# A volume per atom to order: choosing from crystals of space group P4/mmm

Among 14 crystals of space group P4/mmm, I looked for a volume per atom of 17.67 Å³ to within 0.70 Å³, calculating one candidate at a time with r2SCAN+rVV10 in VASP 6.6.1. Each candidate's mean atomic mass was available before the search:

| candidate | mean atomic mass (u) |
|---|---|
| SrMgS2 | 44 |
| KScRu2O6 | 38 |
| NbMo | 94 |
| NbWSi4 | 65 |
| Sn2TeSe | 111 |
| HfTiC2 | 63 |
| CoNiSi4 | 38 |
| GaAgO2 | 52 |
| PbSb | 164 |
| MgAl2PbO6 | 38 |
| Ge2SeS | 64 |
| HfTaSi2 | 104 |
| HfTaC2 | 96 |
| WMoSi4 | 65 |

For crystals of space group P4/mmm, earlier results show a clear tendency: a higher mean atomic mass mostly comes with a larger volume per atom. I let this guide the choice.

The first candidate is HfTaC2, and its volume per atom comes out as 11.67 Å³.

The result is below the target, so I picked Sn2TeSe, whose mean atomic mass is higher at 111 u. It gives 29.32 Å³.

A straight line through the last two results puts the target at a mean atomic mass of about 101 u. Of the remaining candidates, HfTaSi2 comes nearest (104 u), and it gives 17.77 Å³.

This crystal fits the target of 17.67 Å³, and I stopped there after three runs.